We determine the share of N replaced by C at which the lattice parameter c of Ta3NbN4O4 (Cm) reaches 6.756 Å within 0.002 Å, using r2SCAN calculations in the unnamed plane-wave code. The accessible settings are limited to 0, 8.33, 12.5 and 25 %.

At 8.33 %, the initial calculation yields 6.748 Å. Below target after one run, the search continues at 0 %, with a result of 6.733 Å.

From a straight line through the two latest results, the target lies near 12.8 %. We use 12.5 %, the closest setting, and obtain 6.756 Å. Agreement with the target of 6.756 Å is within the tolerance, which concludes the search after three runs.